Which of 15 crystals that contain zinc has a formation energy of -0.55 eV/atom, within 0.04 eV/atom? I calculate the formation energy with LDA in CP2K, one candidate at a time.

For each candidate, the mean nearest-neighbour distance from earlier calculations is:

```
candidate           mean nearest-neighbour distance (Å)
Mg2ZnCuO4 (Pmmm)                                 2.0818
ZnCuAgGeS4 (I-4)                                 2.2747
ZnCdTe2 (P3m1)                                   2.6609
ZnCu2GeSe4 (I-42m)                               2.3712
MgZnTe2 (R-3m)                                   2.8640
LaZnSb2 (P4/nmm)                                 2.9798
MgZn2CdS4 (Cm)                                   2.3449
Zn2Sn2SbP3 (C2)                                  2.4122
Zn2CdHgTe4 (P3m1)                                2.6632
ZnHg2Te3 (Imm2)                                  2.6755
ZnHg3Te2SeS (Cm)                                 2.5436
Zn2HgSeS2 (P3m1)                                 2.3657
Zn5Te4S (R3m)                                    2.5131
Zn2AlAgS2O2 (Fmm2)                               2.0177
ZnCd2Hg3Te3S3 (Cm)                               2.5037
```

I choose the next candidate using a trend seen earlier for crystals that contain zinc: where the mean nearest-neighbour distance is larger, the formation energy is mostly higher as well. The first candidate is ZnCdTe2, with a formation energy of -0.37 eV/atom. The result is above the target. Next is Zn5Te4S, with a smaller mean nearest-neighbour distance of 2.5131 Å, which gives -0.48 eV/atom. A straight line through the last two results puts the target at a mean nearest-neighbour distance of about 2.4190 Å. Of the candidates left, Zn2Sn2SbP3 comes nearest, with 2.4122 Å, and it gives -0.12 eV/atom. The result for Zn2Sn2SbP3 moved away from the target, against the rule of thumb, so the mean nearest-neighbour distance is not all that counts. I continue the search. Going to a smaller mean nearest-neighbour distance because the value is too high: ZnCuAgGeS4, mean nearest-neighbour distance 2.2747 Å, result -0.53 eV/atom. The search ends with ZnCuAgGeS4, which gives -0.53 eV/atom. I needed four runs.